Among 10 crystals that contain phosphorus, one with a longitudinal speed of sound of 5.75 km/s is wanted, to within 0.06 km/s. The longitudinal speed of sound is obtained for each candidate in turn with PBEsol, using the unnamed plane-wave code. The following table lists the volume per atom of the candidates, drawn from calculations carried out earlier.

| candidate | volume per atom (Å³) |
|---|---|
| GaIn5As2P4 (P1) | 25.30 |
| Al2Ga4As3P3 (P3m1) | 21.43 |
| Al4SbAsP2 (Cm) | 22.98 |
| Ca3GeP (Pm-3m) | 30.10 |
| Al7As6P (R3) | 22.48 |
| AlGa3Sb3P (R3m) | 26.35 |
| La5As4P (Immm) | 28.15 |
| Al5Sb3P2 (R3m) | 25.45 |
| GaIn3As2P2 (Amm2) | 25.35 |
| Al3In5As4P4 (Cm) | 24.65 |

Previous work on crystals that contain phosphorus shows that a larger volume per atom usually goes with a lower longitudinal speed of sound. Within crystals that contain phosphorus, this serves as a guide when choosing which candidate to calculate.

For AlGa3Sb3P, the first candidate, the longitudinal speed of sound comes out at 4.54 km/s.

The result is below the target, which points to a crystal with a smaller volume per atom. Al2Ga4As3P3, whose volume per atom is 21.43 Å³, gives 5.71 km/s.

Being within the tolerance, this crystal satisfies the search, and no further candidates are examined.